### Which biaxial strain in the (001) plane gives ZrHfO4 (P-4m2) the wanted band gap

At which biaxial strain in the (001) plane does ZrHfO4 (P-4m2) have a band gap of 4.019 eV, within 0.030 eV? The calculations below, done with PBEsol in VASP 6.6.1, answer this. The available settings for runs are -2, -1, 0, +1 and +2 %, and no others.

Run one, at 0 %: 4.224 eV. This is above the target, and the direction is not yet known. A second run at -2 % gives 4.311 eV. Since that step went the wrong way, the next setting is +1 %, on the other side, giving 4.012 eV. This meets the target of 4.019 eV within the tolerance, and the search stops after three runs. Between the runs, interpolation gives 4.019 eV at about +0.97 %.